Which of 12 crystals that contain antimony has a mean nearest-neighbour distance of 2.67 Å, within 0.04 Å? Candidates are calculated one by one, using r2SCAN+D3(BJ)-ATM in the unnamed plane-wave code.

The mean atomic mass of each candidate is already known and is listed below.

| candidate | structure | mean atomic mass (u) |
|---|---|---|
| GaAlSb2 | P3m1 | 85.1 |
| K5CuSb2 | R-3m | 62.8 |
| SbI3F8 | P-1 | 54.5 |
| CuSbCl4 | C2/m | 54.5 |
| B6Sb5P | P31m | 58.7 |
| In4Bi3Sb | P-43m | 151.0 |
| In4CdSb4S | R3m | 109.1 |
| SbI3Cl8 | P-1 | 65.5 |
| Ba2AlSbO6 | P4/mmm | 51.9 |
| K2Al2Sb2O7 | P-3m1 | 37.5 |
| Ga2BSbAs2 | P3m1 | 70.3 |
| ScSbTe3 | P2/m | 109.9 |

In crystals that contain antimony, earlier calculations show the mean nearest-neighbour distance tending to be larger when the mean atomic mass is higher. Candidates are chosen with this in mind.

First candidate: K2Al2Sb2O7, giving a mean nearest-neighbour distance of 1.95 Å.

This is below the target, so a crystal with a higher mean atomic mass was chosen next: In4CdSb4S, whose mean atomic mass is 109.1 u. It gives 2.73 Å.

The value exceeds the target. We therefore moved to GaAlSb2, whose mean atomic mass is lower at 85.1 u, and obtained 2.65 Å.

That matches the target of 2.67 Å, so this is the crystal being looked for.